## Selection by electron affinity among films that contain phosphorus

Of 14 films that contain phosphorus, the one whose electron affinity equals 3.755 eV to within 0.040 eV is to be identified. Calculations are done singly, with LDA using the unnamed plane-wave code.

The table below lists the band gap of the candidates, taken from previous calculations.

| candidate | crystal structure | film | band gap (eV) |
|---|---|---|---|
| AlInP2(11-20) | R3m | 9.9 Å | 0.9 |
| Al2GaP3(11-20) | P3m1 | 9.6 Å | 0.9 |
| Ga2In3As2P3(010) | Imm2 | 4.0 Å | 1.2 |
| Ga3AsP2(11-20) | P3m1 | 3.9 Å | 1.6 |
| In3Sb2P(110) | – | 14 Å, P at the surface | 0.3 |
| InCuPI(11-20) | R3m | 14.5 Å | 0.8 |
| Al2Ga2As3P(11-20) | R3m | 7.9 Å | 1.0 |
| InP(10-10) | wurtzite | 3.6 Å | 1.7 |
| Ga2AsP(11-20) | R3m | 3.9 Å | 1.6 |
| Ga2SbP(110) | – | 9 Å, P at the surface | 0.3 |
| In3AsP2(11-20) | P3m1 | 6.2 Å | 0.4 |
| Ga5AsP2N2(11-20) | R3m | 7.2 Å | 1.0 |
| BP(11-20) | wurtzite | 9.5 Å | 1.1 |
| GaAlP2(11-20) | P3m1 | 9.6 Å | 1.6 |

In earlier work on films that contain phosphorus, crystals with a larger band gap have mostly shown a smaller electron affinity. The next candidate is chosen with this in mind. First, Ga5AsP2N2(11-20) was calculated, giving 4.444 eV. The value lies above the target. The next calculation was for InP(10-10), which has a larger band gap (1.7 eV), and the result was 3.753 eV. This identifies the crystal in question, and no further candidates were examined.